The task is to find the biaxial strain in the (001) plane at which ZrTi3O8 (P-4m2) has a minimum direct gap of 2.41 eV, within 0.02 eV. The runs use PW91 in GPAW. The geometries come from an earlier relaxation with PBE. The set of possible settings is fixed. It consists of -2.4, -1.2, 0, +1.2 and +2.4 %.

At 0 %, the first run gives 2.22 eV. A second run is needed to find the direction, since the value is too low. At +2.4 % it gives 2.10 eV. From the last two runs, a straight line puts the target at about -3.8 %. At -2.4 % the value is 2.42 eV. This lies within the tolerance. The search ends.

The runs described so far are listed below in order.

```
strain (%),minimum direct gap (eV)
0,2.22
2.4,2.10
-2.4,2.42
```